Among 14 sheets that contain iodine, one with a band gap of 1.285 eV, within 0.100 eV, was sought. Each candidate was calculated in turn with PBE+D3(BJ) in GPAW 26.7.0. The mean nearest-neighbour distance of each candidate was known from earlier calculations and is listed below.

| candidate | form | mean nearest-neighbour distance (Å) |
|---|---|---|
| CdPbI4 | 2 layers | 3.060 |
| MgI2 | 3 layers | 2.914 |
| AsI3 | 2 layers | 2.870 |
| Zn2PI | 3 layers | 2.405 |
| Sc2Bi2As3I3 | single layer | 2.792 |
| Sb2IBrO2 | single layer | 2.584 |
| Bi2I3Br3 | 2 layers | 2.960 |
| ZnAl2P2I2 | 2 layers | 2.412 |
| WMoAs2I2 | single layer | 2.642 |
| YCI | 2 layers | 2.245 |
| Tl2Pt4Bi3I3 | single layer | 2.766 |
| SbAsI6 | single layer | 2.900 |
| Bi2I5Br | 2 layers | 3.022 |
| Sb2I3Cl3 | single layer | 2.818 |

In earlier results for sheets that contain iodine, those with a larger mean nearest-neighbour distance mostly also had a larger band gap, and this trend guided the search.

The search started from Zn2PI, which gave 0.979 eV. The result was below the target, and the next candidate was chosen with a larger mean nearest-neighbour distance. This was ZnAl2P2I2 (2.412 Å), which gave 1.045 eV. To raise the value, a larger mean nearest-neighbour distance was needed. Sb2IBrO2, with a mean nearest-neighbour distance of 2.584 Å, came next and gave 1.229 eV. The search ended here, since this crystal was the one being looked for.